## Finding the biaxial strain in the (001) plane that gives SnS2 (Fd-3m) the wanted minimum direct gap

We want to know at what biaxial strain in the (001) plane the minimum direct gap of SnS2 (Fd-3m) comes to 1.94 eV, give or take 0.01 eV. To find out, we run HSE06@PBE in GPAW. Before running these calculations, we relaxed all structures with PBE. Calculations are limited to this set: 0, +0.75, +1.5 and +2.25 %.

At 0 %, our first calculation gives 2.10 eV. The first run, at the outermost setting, gave a value that is too high. With that, the search can only move in one direction. Next comes +0.75 %, with a result of 2.04 eV. From the last two runs, a linear estimate puts the target at roughly +2.00 %. We run at +2.25 %, as close as we can get, and obtain 1.94 eV. The run at +2.25 % gives 1.94 eV, which is within tolerance. The search took three runs.